Goal: among 10 films with (110) faces that contain oxygen, find one whose ionisation energy is 6.7 eV within 0.1 eV. Method: HSE06@PBE calculations in GPAW, one candidate after another. Before these calculations, the structures had been relaxed with r2SCAN, which is a different method.

The table below lists the band gap for each candidate. These values come from earlier calculations.

| candidate | crystal structure | film | band gap (eV) |
|---|---|---|---|
| AlPO4(110) | C222_1 | 10.2 Å | 7.163 |
| Sr2HfSiO6(110) | Fm-3m | 10.9 Å | 2.903 |
| LaSO(110) | Cmce | 8.0 Å | 3.018 |
| BaWO4(110) | I4_1/amd | 5.7 Å | 6.188 |
| LiInO2(110) | I4_1/amd | 9.2 Å | 3.050 |
| TaAlO4(110) | I4_1md | 9.2 Å | 5.002 |
| SiGeO4(110) | I4_1md | 8.6 Å | 4.957 |
| Zn3SO2(110) | Cmc2_1 | 15.3 Å | 3.074 |
| Si2N2O(110) | Cmc2_1 | 9.4 Å | 5.169 |
| BSbO4(110) | I4_1/amd | 4.4 Å | 3.243 |

The choice is guided by earlier results for films with (110) faces that contain oxygen. In these, the crystals with a larger band gap mostly also have a higher ionisation energy. The first calculation is for BSbO4(110) and gives 9.4 eV. The result is above the target. The next choice is a crystal with a smaller band gap: LaSO(110), at 3.018 eV. It gives 4.4 eV. The result is below the target. The next choice is a crystal with a larger band gap: Zn3SO2(110), at 3.074 eV. It gives 7.5 eV. This is too high, so the next candidate should have a smaller band gap. We take LiInO2(110), whose band gap is 3.050 eV. It gives 6.6 eV. No further crystals need to be checked, because this result is within the tolerance. This crystal is the one that was looked for.